We search 10 crystals that contain lutetium for one with a mean nearest-neighbour distance of 1.963 Å, give or take 0.030 Å, running r2SCAN in the unnamed code for one candidate at a time. Known beforehand for all candidates, the mean atomic mass is:

| candidate | structure | mean atomic mass (u) |
|---|---|---|
| Lu3ZrN4 | Pm-3m | 84.0 |
| LuOs3B2 | P6/mmm | 127.9 |
| LuTaO4 | P2/c | 70.0 |
| LuCo2 | cubic Laves | 97.6 |
| LaLu2YO6 | P4/mmm | 67.4 |
| LuYNi2Sb2 | P-4m2 | 104.1 |
| Lu2YAlN4 | R3m | 65.2 |
| LuAlGa2O6 | R3 | 43.7 |
| Lu8Te | P-62m | 169.7 |
| LuGaO3 | P6_3cm | 58.5 |

The choice follows a trend from earlier results: in crystals that contain lutetium, the mean atomic mass and mean nearest-neighbour distance mostly rise together, so a higher mean atomic mass points to a larger mean nearest-neighbour distance.

1. We start with LuAlGa2O6 and get 1.930 Å.
2. Too low. We pick LuGaO3 with a higher mean atomic mass of 58.5 u and obtain 1.978 Å.

That matches 1.963 Å, and the search ends with this crystal after two runs.